For FeCo5 (Cm), a mean nearest-neighbour distance of 2.59 Å is wanted, with a tolerance of 0.01 Å. The share of Co replaced by Pd is changed from run to run, and the mean nearest-neighbour distance is calculated each time with PBEsol in VASP 6.6.1. For this question, the settings at which runs can be carried out are 0, 20, 60, 80 and 100 %, and no others.

First, the calculation is run at 100 %, giving 2.65 Å. The search was started at an extreme setting, and the result came out too high. Only one direction is left open. With 60 %, the next run yields 2.54 Å. A straight line through the last two runs reaches the target at about 78 %. The nearest setting available is 80 %, where 2.59 Å is obtained. The result is close enough to the target, 2.59 Å, and no further runs are needed. In total, three runs were made.

All runs described above are listed in the table below, in the order in which they were made.

| share replaced (%) | mean nearest-neighbour distance (Å) |
|---|---|
| 100 | 2.65 |
| 60 | 2.54 |
| 80 | 2.59 |